We determine the strain along [11-20] under uniaxial stress at which the volume per atom of Cd2TeS (P3m1) reaches 28.187 Å³, within 0.008 Å³, using PET-OMAD-S+D3(BJ) calculations in UPET. Calculations are available only at -1, -0.5, 0, +0.5 and +1 %.

A first run at 0 % returns 28.221 Å³. It is known that stretching a crystal usually gives it more volume. As the result was too high, the search moved to -0.5 % and obtained 28.183 Å³. With this, the search for 28.187 Å³ is complete after two runs.